To find the share of Cd replaced by Zn that brings the shear modulus of CdO (rock salt) to 62 GPa, within a tolerance of 1 GPa, a sequence of PBE calculations was run with VASP 6.6.1. It should be kept in mind that the available settings are limited to 0, 25, 50, 75 and 100 %.

The search begins at 75 %, where the result is 54 GPa. Being too low, the value calls for a second run to find the direction, and at 25 % this yields 47 GPa.

Reversing direction after a step the wrong way, the search continues at 100 % and obtains 62 GPa. The result is therefore close enough to the target, and the search concluded after three runs.